**On the biaxial strain in the (0001) plane at which MgZn3S4 (P3m1) attains a set density**

The search concerns MgZn3S4 (P3m1): which biaxial strain in the (0001) plane gives a density of 3.58 g/cm³, within 0.01 g/cm³? It is carried out with r2SCAN+D3(BJ) in the unnamed plane-wave code. The available settings are limited to -1.5, -0.75, 0, +0.75 and +1.5 %.

The first run is made at 0 %. Result: 3.62 g/cm³. So far the result is too high. It is known that stretching a crystal usually lowers its density. The next setting was therefore +0.75 %, which gave 3.58 g/cm³. The target is reached within the tolerance, and the search is stopped.